Here the search runs over 9 crystals that contain molybdenum. The aim is a Debye temperature of 317.03 K, within 10.00 K, and each candidate is calculated separately with PET-OMat-S in UPET 0.3.1.

The following table gives, for each candidate, the mean nearest-neighbour distance obtained in earlier calculations.

```
candidate,structure,mean nearest-neighbour distance (Å)
TaNb4W2Mo3,Amm2,2.75
Zr2TiMoN4,P3m1,2.23
VMoN2,Pmm2,2.11
TaW2Mo2,C2/m,2.74
TaNbCrMoC2,P3m1,2.10
WMoSi4,Cmme,2.61
Cr3Mo3Ge2,R32,2.45
NbCo2Mo,Cmmm,2.66
CoMoSiGe,Pmm2,2.52
```

The choice is guided by what earlier results show for crystals that contain molybdenum: a larger mean nearest-neighbour distance usually comes with a lower Debye temperature.

The first candidate is WMoSi4, whose Debye temperature comes out as 615.00 K.

This is too high, so the next candidate should have a larger mean nearest-neighbour distance: TaNb4W2Mo3, with a mean nearest-neighbour distance of 2.75 Å. It gives 314.46 K.

Since the result is within the tolerance, the search has found its crystal.